We ask what biaxial strain in the (11-20) plane brings the maximum zone-centre phonon frequency without LO shift of SiGe (wurtzite) to 443.3 cm⁻¹, allowing a deviation of 2.0 cm⁻¹. The answer is sought through calculations with Tersoff in LAMMPS. The calculations, however, can be carried out only at the settings -2.4, -1.2, 0, +1.2 and +2.4 %, and the answer must therefore be sought among these values.

We begin at 0 %, where the calculation gives 446.5 cm⁻¹. The value is above the target, and a single run leaves open which way to go. A further run is therefore made at +2.4 %, with the result 437.2 cm⁻¹. A straight line through the last two runs reaches the target at about +0.8 %. The nearest available setting is +1.2 %, which gives 442.4 cm⁻¹. This lies within the tolerance, and the search ends here.